Finding the share of Cl replaced by F at which LiCl (rock salt) reaches a set mean nearest-neighbour distance

Question: which share of Cl replaced by F gives LiCl (rock salt) a mean nearest-neighbour distance of 2.44 Å, within 0.03 Å? It is answered by runs with PBEsol in SIESTA 5.4.2. Runs can be done only at 0, 25, 50, 75 and 100 %.

Run one is made at 50 % and gives 2.31 Å.

Since the value is too low and a single run gives no direction, a second run follows at 75 %, with 2.20 Å.

Next comes 25 %, the available setting nearest to 20 %, where a straight line through the last two runs reaches the target. It gives 2.45 Å.

Here the result meets the target of 2.44 Å within the tolerance, and the search is finished.

Below is a summary of all runs, kept in the order in which they were performed.

| share replaced (%) | mean nearest-neighbour distance (Å) |
|---|---|
| 50 | 2.31 |
| 75 | 2.20 |
| 25 | 2.45 |